## Matching a given volume per atom among crystals that contain oxygen

Calculations with PBEsol in SIESTA are used to identify, among 8 crystals that contain oxygen, a crystal with a volume per atom of 12.78 Å³, within 0.20 Å³. Candidates are taken one at a time.

For each candidate, the mean atomic mass is known in advance. The values are:

| candidate | mean atomic mass (u) |
|---|---|
| Ti2SnPb3O9 (Cm) | 65 |
| TaNbP2O10 (P4mm) | 35 |
| MgZnO2 (P4/mmm) | 30 |
| Cu2PbO2 (I4_1/amd) | 73 |
| ZrHfTa2O8 (C222) | 63 |
| TaWO4 (P-42_1m) | 71 |
| VAlSe2O2 (Cmmm) | 45 |
| ScAl2GaO6 (Imm2) | 26 |

For crystals that contain oxygen, a higher mean atomic mass has in earlier results usually been accompanied by a larger volume per atom. The next candidate was selected accordingly.

Starting with ScAl2GaO6, the calculated value is 9.38 Å³. This result is too low, so a crystal with a higher mean atomic mass is taken next: Ti2SnPb3O9, with 65 u. It gives 12.85 Å³. This crystal is therefore the one sought.